PBE+D3(BJ) calculations in VASP are used to find the pressure at which Sb2Te3 (C2/m) has a change in volume per atom of -3.483 %, to within 0.200 %. Calculations can be done at 0.5, 1, 1.5 and 2 GPa only.

Run 1 at 2 GPa yields -5.139 %. With the first run at one end of the range and its value too low, there is only one direction left to search. 1.5 GPa comes next and yields -4.038 %. Not far enough yet. 1 GPa, further on, yields -2.847 %. No setting meets the tolerance. The target of -3.483 % lies between the results for 1 GPa and 1.5 GPa, two neighbouring settings, but neither is close enough. The closer one is 1.5 GPa, at -4.038 %. A straight line between the two results reaches -3.483 % at about 1.27 GPa.

Each run from the text above is listed below in the sequence in which it was done.

| pressure (GPa) | change in volume (%) |
|---|---|
| 2 | -5.139 |
| 1.5 | -4.038 |
| 1 | -2.847 |